Search over biaxial strain in the (0001) plane for a chosen strain normal to the plane of Si7SnC8 (R3m)

At what biaxial strain in the (0001) plane does the strain normal to the plane of Si7SnC8 (R3m) come to 0.21 % within 0.02 %? I determined this with PBE calculations in VASP. The available runs cover -1, -0.5, +0.5 and +1 % and nothing in between.

The first run, at +1 %, gives −0.21 %.

At this point the value was too low, and it is known that a crystal that is stretched in a plane usually gets thinner across it. Following that, I tried −0.5 %, which gave 0.11 %.

From a straight line through the last two runs I expect the target near −0.97 %, so I go to −1 %, the closest available. The result is 0.22 %.

That is close enough, so no further runs were needed.